**Finding the share of Al replaced by Zn for a set maximum gap near the Fermi level in Al5InAs6 (Cm)**

The search varies the share of Al replaced by Zn until the maximum gap near the Fermi level of Al5InAs6 (Cm) matches 1.346 eV within 0.010 eV, using PBEsol in GPAW. Runs are possible at 0, 6.67, 10 and 20 % only.

At 6.67 %, the first calculation gives 1.318 eV. The result lies below the target. A second run at 10 % shows the direction and gives 1.262 eV. The step went the wrong way, so the run at 0 %, on the other side, follows and gives 1.391 eV. The settings 0 % and 6.67 % are neighbours, and the target of 1.346 eV lies between their results, but neither result falls within the tolerance. The closest is 6.67 %, with 1.318 eV. A straight line between the two results reaches the target at about 4.1 %.

The table below lists every run described above, in the order of execution.

| share replaced (%) | max. gap near the Fermi level (eV) |
|---|---|
| 6.67 | 1.318 |
| 10 | 1.262 |
| 0 | 1.391 |